**Candidates for a given band gap among crystals that contain tin**

The question addressed is which of 10 crystals that contain tin has a band gap of 2.370 eV, within 0.070 eV. The band gap is calculated one candidate at a time with LDA in GPAW. The structures used here had been relaxed beforehand with r2SCAN.

The table below lists the known mean atomic mass of each candidate.

| candidate | mean atomic mass (u) |
|---|---|
| SnS2 (I-42d) | 60.94 |
| HfSn3O8 (P-42m) | 55.22 |
| Ta4SnPbC4 (P3m1) | 109.78 |
| Si3Ge2SnN8 (C2) | 32.88 |
| Si2Sn (I-4m2) | 58.29 |
| InAg7AuSn (Pm) | 118.56 |
| CoCu2Sn (Heusler) | 76.18 |
| MgSn3C4N8 (R-3m) | 33.78 |
| K2SnI6 (Fm-3m) | 106.48 |
| TaGeSnC (Pmm2) | 96.08 |

For crystals that contain tin, it is known from earlier results that a higher mean atomic mass mostly goes with a smaller band gap. Candidates are chosen with this in mind.

A first calculation was made for InAg7AuSn, giving 0.000 eV.

Since the result was too low, MgSn3C4N8 was chosen next for its lower mean atomic mass of 33.78 u. A value of 0.658 eV was obtained.

The value is too low. The search moves to a lower mean atomic mass. For Si3Ge2SnN8, with 32.88 u, the result is 2.358 eV.

Since this crystal meets the target, it is taken as the result of the search, which required three runs.